This search asks which biaxial strain in the (0001) plane gives Mg2ZnO3 (P-3m1) a static permittivity of 12.96, with a tolerance of 0.10. The answer comes from a series of calculations with LDA in VASP. Only -1.2, 0, +1.2 and +2.4 % are available as settings for the runs, and any answer must be chosen from among them.

To get started, we calculate at +1.2 % and obtain 13.82.

So far the result is too high. With only one point we do not know which way the setting should move, so a second run at 0 % follows, giving 12.92.

This is close enough to 12.96 to count as a match, so no further runs are needed. In total we made two runs.